## Film height of Bi2BrClO2 (single layer) as a function of biaxial strain in its plane

The aim is to find the biaxial strain in its plane at which the film height of Bi2BrClO2 (single layer) reaches 5.552 Å, within 0.010 Å. Calculations with r2SCAN in VASP are used to answer this. Because the runs were restricted to -2, -1, 0, +1 and +2 %, intermediate settings are not considered here.

Starting at 0 %, the calculation returns 5.518 Å. Too low a value after one run leaves the direction open, so -2 % is tried next and gives 5.655 Å. The target lies between the results at -2 % and 0 %, so the next run is made at -1 %, between the two. It gives 5.587 Å. The target 5.552 Å falls between the results for -1 % and 0 %, which are adjacent settings. Both miss the tolerance. Closest: 0 %, at 5.518 Å. A straight line between the two results crosses the target near -0.5 %.